## Searching crystals that contain rhodium for a given maximum atomic spin moment

Out of 9 crystals that contain rhodium, which one has a maximum atomic spin moment of 1.06 μB, within 0.10 μB? We calculate maximum atomic spin moment one candidate at a time with r2SCAN in GPAW.

Here is the density of states near the Fermi level of each candidate, from earlier calculations:

```
candidate,DOS within 0.2 eV of the Fermi level (states/eV per atom)
NiPt2Rh (P3m1),1.11
Al4CoPtRh2 (P4/mmm),0.34
CrRh3 (Cu3Au type),1.01
FeRh (CsCl type),0.80
MnRh (CsCl type),0.83
VRh2Sn (I4/mmm),0.68
Co5RhMo2 (Amm2),0.60
Al2CoRh (P4/mmm),0.26
CoCuRhIr (P3m1),0.62
```

So to pick the next candidate, we lean on what earlier results show for crystals that contain rhodium: those with a higher density of states near the Fermi level mostly have a larger maximum atomic spin moment.

First up is Al2CoRh: 0.63 μB.

Too low. Next is Al4CoPtRh2, whose density of states near the Fermi level is higher at 0.34 states/eV per atom, and it gives 0.95 μB.

Since the result is below the target, we pick Co5RhMo2 with its higher density of states near the Fermi level of 0.60 states/eV per atom. That gives 1.07 μB.

That's within the tolerance of the target, so we have found our crystal.